Target: an ionisation energy of 6.143 eV (tolerance 0.100 eV) among 12 films with (001) faces. I run r2SCAN in the unnamed code on one candidate after another. The geometries come from an earlier relaxation with PBEsol. Earlier calculations give the following band gap for the candidates:

| candidate | crystal structure | film | band gap (eV) |
|---|---|---|---|
| HfSe2(001) | P2_1/c | 12.9 Å | 1.2 |
| Ti3O5(001) | Cmcm | 5.0 Å | 1.2 |
| WPbS4(001) | I4_1/a | 3.9 Å | 1.3 |
| Hf2SO3(001) | – | 10 Å, S at the surface | 3.1 |
| SrNiO2(001) | Cmcm | 7.4 Å | 0.6 |
| HfTiO4(001) | C2/m | 14.4 Å | 3.1 |
| HfGeO4(001) | I4_1/a | 10.5 Å | 4.4 |
| SnO2(001) | rutile | 8.0 Å | 1.1 |
| GeTe(001) | P4/nmm | 13.3 Å | 0.5 |
| ZrS2(001) | P2_1/c | 12.4 Å | 1.3 |
| Ge(001) | Cmcm | 19.8 Å, H-capped | 0.5 |
| SiGe(001) | C2/c | 11.1 Å, H-capped | 1.4 |

For films with (001) faces, earlier results suggest that the ionisation energy is mostly higher where the band gap is larger. I pick candidates on that basis.

For Ge(001), the first candidate, the ionisation energy is 4.326 eV.

Too low. I switch to a larger band gap, choosing WPbS4(001) at 1.3 eV: 6.163 eV.

It matches 6.143 eV within the tolerance, so this is the crystal I wanted.